# LiGe2N3 (Cmc2_1) and the share of Li replaced by Na needed for a target lattice parameter b

This search asks which share of Li replaced by Na gives LiGe2N3 (Cmc2_1) a lattice parameter b of 5.8564 Å, to within 0.0100 Å. Each step is a PBE calculation in CP2K 2026.2. We can compute the crystal only at 0, 25, 50 and 100 %.

The search opens at 0 % with a result of 5.5801 Å. No setting lies past the first one, and that first run gives a value that is too low. The search therefore turns to the remaining side and tries 25 %, which produces 5.6646 Å. Drawing a straight line through the two latest points puts the target near 82 %. At 100 %, the nearest setting we can use, the value is 5.8587 Å. The value falls inside the tolerance around the target, which ends the search after three runs.